This search runs through 11 films that contain rhodium one by one. It stops at a density of states near the Fermi level of 1.7 states/eV per atom, within 0.1 states/eV per atom. All calculations use PBE in the unnamed plane-wave code. Earlier calculations supply the mean nearest-neighbour distance for each candidate. The table below gives them.

| candidate | crystal structure | film | mean nearest-neighbour distance (Å) |
|---|---|---|---|
| CoRh(11-20) | WC type | 4.0 Å | 2.4093 |
| CuPdRh(0001) | – | 14 Å, Cu at the surface | 2.6489 |
| Al2CoRh(110) | P4/mmm | 8.3 Å | 2.4765 |
| Co4Ni2Rh(11-20) | R3m | 6.4 Å | 2.3984 |
| Al5Cu3Rh2(010) | Cm | 8.2 Å | 2.4847 |
| Pd5Rh(10-10) | – | 14 Å, Rh at the surface | 2.7024 |
| Rh5Ir(100) | C2/m | 6.6 Å | 2.6621 |
| Co3Ag2Rh(11-20) | – | 8 Å, Rh at the surface | 2.5030 |
| Co4NiRh2(100) | Imm2 | 6.5 Å | 2.4352 |
| NiPdRh(0001) | – | 14 Å, Ni at the surface | 2.6106 |
| Li2Ga4PtRh(10-10) | R-3m | 6.3 Å | 2.5811 |

For films that contain rhodium, mean nearest-neighbour distance and density of states near the Fermi level tend to rise together. Earlier results show a larger mean nearest-neighbour distance mostly paired with a higher density of states near the Fermi level. This steers the choice.

Co4Ni2Rh(11-20) is calculated first. It gives 1.3 states/eV per atom. The value lies below the target. A candidate with a larger mean nearest-neighbour distance is needed. Al2CoRh(110), at 2.4765 Å, gives 0.5 states/eV per atom. Against expectation, Al2CoRh(110) moved the result away from the target. The mean nearest-neighbour distance does not explain everything. To raise the result, we choose a larger mean nearest-neighbour distance. The candidate Pd5Rh(10-10) (2.7024 Å) gives 2.2 states/eV per atom. A straight line through the last two results points to a mean nearest-neighbour distance of roughly 2.6360 Å. Among those left, CuPdRh(0001) is nearest with 2.6489 Å. Its result is 1.5 states/eV per atom. Linear estimate for the mean nearest-neighbour distance: about 2.6642 Å. Nearest remaining candidate: Rh5Ir(100), at 2.6621 Å. Result: 1.7 states/eV per atom. This is the crystal sought. The search ends after five runs.